Matching a target formation energy within crystals that contain fluorine

Target: a formation energy of -0.6362 eV/atom, within 0.1000 eV/atom. Candidates: 13 crystals that contain fluorine. Each is calculated in turn with AM05 in SIESTA.

Known mean atomic masses of the candidates:

| candidate | structure | mean atomic mass (u) |
|---|---|---|
| RbKCd2F6 | Fm-3m | 46.34 |
| Ag2F | CdI2 type | 78.25 |
| Ca3MgF8 | Cmmm | 24.71 |
| Ca3BeF8 | Cmmm | 23.44 |
| Sr3HfF10 | Pmmm | 45.10 |
| Ca3CdF8 | Cmmm | 32.05 |
| HfGe3F10 | Pmmm | 41.88 |
| Cd2NF | R-3m | 64.46 |
| Mn3FeF8 | P2/m | 31.05 |
| LiAgF | C2/m | 44.60 |
| ZrNF | half-Heusler | 41.41 |
| CsPbIF2 | P4/mmm | 101.00 |
| MgF2 | rutile | 20.77 |

Earlier results cover crystals that contain fluorine. Within this group, the formation energy is mostly higher when the mean atomic mass is higher. This trend guides the next choice.

The first candidate is ZrNF. Its formation energy comes out as -2.4789 eV/atom. The result falls short. The search moves to a higher mean atomic mass. The candidate is Ag2F, at 78.25 u. The result is -0.6763 eV/atom. This is the crystal looked for. The search concludes.